I now ask what pressure brings the lattice parameter a of HfTi2NbN4 (Pmm2) to 3.0582 Å, allowing a tolerance of 0.0010 Å. To find out, I carried out a series of PBE calculations in VASP. Calculations are available only at the following settings: 0, 1.5, 3, 4.5 and 6 GPa.

A first calculation at 0 GPa yields 3.0810 Å. The search has so far produced a value that is too high. As pressure usually shortens the lattice parameters, the setting to try next is 1.5 GPa. Its result is 3.0751 Å. Drawing a straight line through the two most recent points, I expect the target at about 5.8 GPa. The nearest setting I can use is 6 GPa, giving 3.0585 Å. The result falls within the tolerance, and three runs were enough to reach it.